## TiO2 (P6_222): maximum zone-centre phonon frequency without LO shift against biaxial strain in the (10-10) plane

Which biaxial strain in the (10-10) plane brings the maximum zone-centre phonon frequency without LO shift of TiO2 (P6_222) to 971.67 cm⁻¹? We accept results within 1.00 cm⁻¹. Each run is done with VASP 6.6.1 at the PBE level. Only the settings -2, -1, 0, +1 and +2 % are available for runs.

We start at +2 %. The result is 945.98 cm⁻¹. The opening run used one end of the settings. Its value is below what we want. Only the settings on one side can help now. With +1 %, the result is 949.60 cm⁻¹.

Not far enough yet. Continuing in the same direction, we try -1 %. This gives 962.46 cm⁻¹. A linear estimate from the last two points puts the target near -2.4 %. We run -2 %, the closest setting. It gives 972.17 cm⁻¹. That is close enough to 971.67 cm⁻¹. We stop after four runs.